**Solution: picking one of the crystals of four elements with a set elastic constant C12**

Using PET-OMAD-S in UPET 0.3.1, candidates among 10 crystals of four elements are calculated one by one until one has an elastic constant C12 within 5.0 GPa of 25.6 GPa.

Given data: the volume per atom of every candidate, taken from earlier calculations.

```
candidate	structure	volume per atom (Å³)
Ga5Sb2As2P	R3m	24.4
ScAl2GaN4	R-3m	9.3
Cd2HgTe2Se	I-4m2	32.2
ScZnInC2	P-4m2	15.1
AlInCdSe4	I-4	26.5
GaInBN3	P3m1	10.8
YScIn2N4	P4/mmm	12.7
GaIn2SbP2	P3m1	26.4
ScGaIn2N4	R-3m	11.4
BaCaPd4Sb4	I4/mmm	23.4
```

Among crystals of four elements, a larger volume per atom has mostly gone with a lower elastic constant C12 in earlier results, so the search uses this as a guide.

Starting with YScIn2N4, the result is 72.6 GPa. To bring the value down, BaCaPd4Sb4 is taken next, since its volume per atom is larger (23.4 Å³). The result is 52.9 GPa. Too high. Next is GaIn2SbP2, chosen for its larger volume per atom of 26.4 Å³, and it gives 40.7 GPa. Next comes Cd2HgTe2Se, whose volume per atom of 32.2 Å³ is nearest to 30.1 Å³, where a straight line through the last two results reaches the target. It gives 26.7 GPa. This is the crystal that was looked for, so the search ends here.